Finding the share of Bi replaced by Sn that gives PdBi2 (C2/m) the wanted distance to the site's neighbours

We seek the share of Bi replaced by Sn at which PdBi2 (C2/m) attains a distance to the site's neighbours of 2.8398 Å to within 0.0008 Å, determining it through PBE calculations in the unnamed plane-wave code. Because runs can be performed only at 0, 4.17, 6.25 and 12.5 %, the discussion that follows is confined to these settings.

The opening run is made at 0 % and returns 2.9232 Å. A value that is too high at the very end of the range leaves only the settings on one side to be tried, and the search accordingly moved to 6.25 %, where the result was 2.8375 Å.

Because the target falls between what was found at 0 % and at 6.25 %, the search continues at 4.17 %, between the two, and obtains 2.8396 Å. This lies within the tolerance, and the search ended there. Exactly 2.8398 Å would, by interpolation between the runs, be attained near 4.16 %.